At which share of Nb replaced by Mo does the maximum atomic spin moment of NbCo2 (cubic Laves) reach 1.69 μB, within 0.01 μB? Calculations with r2SCAN in the unnamed code answer this. The crystal structures were relaxed beforehand with PBE, a different method from the one used for these values. Calculations are available only at the following settings: 25, 50, 75 and 100 %.

The first run, at 75 %, gives 1.88 μB.

This lies above the target. To learn which way the value moves, we add a run at 100 %, and it gives 1.91 μB.

Moving in that direction made things worse, so we try 50 % on the opposite side and obtain 1.79 μB.

From a straight line through the two most recent results, the target lies at about 8 %. So the next run is at 25 %, the nearest available setting. It gives 1.69 μB.

This lies close enough to the target, and we stop here.